## Searching among crystals that contain yttrium for a given formation energy

The aim is to identify, among 13 crystals that contain yttrium, one with a formation energy of -3.248 eV/atom within 0.100 eV/atom, and to this end the candidates are calculated one at a time with r2SCAN in VASP 6.6.1.

The mean nearest-neighbour distance of each candidate, known from earlier calculations, is listed in the following table.

| candidate | mean nearest-neighbour distance (Å) |
|---|---|
| Y6ScAlN8 (P2/m) | 2.355 |
| Y2Sc2AlInAs6 (P2/m) | 2.782 |
| LaYSc3BiO9 (Cm) | 2.153 |
| Y4P2S3 (P-6m2) | 2.725 |
| YS (P6_3/mmc) | 2.688 |
| Y3Zn2Ag (P-3m1) | 3.077 |
| YTaGe2 (Pmc2_1) | 2.690 |
| BaY2FeO6 (R-3) | 2.088 |
| LaYSi2O7 (C2/c) | 1.752 |
| YAl3Te4 (I422) | 2.828 |
| Ca2YNbO6 (Cc) | 2.067 |
| Y3Sc3Ta2O14 (C2) | 2.045 |
| YNbO4 (Cmmm) | 2.023 |

Among crystals that contain yttrium, a larger mean nearest-neighbour distance has mostly gone together with a higher formation energy in earlier results, which provides a guide for the search. The search begins with YNbO4, whose formation energy comes out as -3.349 eV/atom. The result is too low, so a candidate with a larger mean nearest-neighbour distance is needed, and Y3Sc3Ta2O14, at 2.045 Å, gives -3.673 eV/atom. This result for Y3Sc3Ta2O14 departs from the expected trend and moves away from the target, a sign that other factors besides the mean nearest-neighbour distance play a part. The search is therefore continued. Because the value is below the target, LaYSc3BiO9 is tried next, since its mean nearest-neighbour distance of 2.153 Å is larger. It returns -3.311 eV/atom. It follows that this is the crystal being looked for, found after three runs.